Calculations with HSE06 in VASP 6.6.1 are used to identify which of 13 crystals that contain aluminium has a volume per atom of 14.58 Å³, within 0.80 Å³. The candidates are treated one at a time. For all candidates, the mean atomic mass is available beforehand. The values are as follows.

| candidate | mean atomic mass (u) |
|---|---|
| ZnAlAsSe (R3m) | 62 |
| MgZrAlIr (F-43m) | 84 |
| AlCuSe2 (P6_3/mmc) | 62 |
| AlGaAg2S4 (I-42m) | 55 |
| AlBiO3 (Cm) | 57 |
| AlGa3Ag4S8 (C2) | 58 |
| AlGaIn2Te4 (I-42m) | 105 |
| Al2Cu (I4/mcm) | 39 |
| AlBN2 (R3m) | 16 |
| AlB2 (P6/mmm) | 16 |
| AlN (wurtzite) | 20 |
| AlGaAg2O4 (P-3m1) | 47 |
| Al4InSb4P (I-4) | 74 |

Earlier results for crystals that contain aluminium show that those with a higher mean atomic mass mostly have a larger volume per atom. This guides the choice of candidates.

Starting with AlBN2, the calculation gives a volume per atom of 8.13 Å³. This is too low, so a crystal with a higher mean atomic mass is taken next: Al2Cu, whose mean atomic mass is 39 u. It gives 14.75 Å³. The result matches the target of 14.58 Å³, so this is the crystal that was looked for.